**Strain along [0001] under uniaxial stress as a control on the band gap of MgZnO2 (R-3m)**

We search for the strain along [0001] under uniaxial stress that brings the band gap of MgZnO2 (R-3m) to 5.08 eV within 0.01 eV, using GLLB-SC in GPAW. We take the crystal structures as relaxed with PBEsol and do not relax them again. Runs are available at -3, -2, -1 and 0 % and at no other setting.

At 0 %, the first calculation yields 4.90 eV. The opening run at the edge of the range returns a value below the target. That leaves settings on one side only, and -2 % comes next, with a result of 5.02 eV.

A straight line through the last two runs reaches the target at about -3.0 %. The nearest available setting, -3 %, gives 5.08 eV. The result lies within the tolerance, which ends the search after three runs.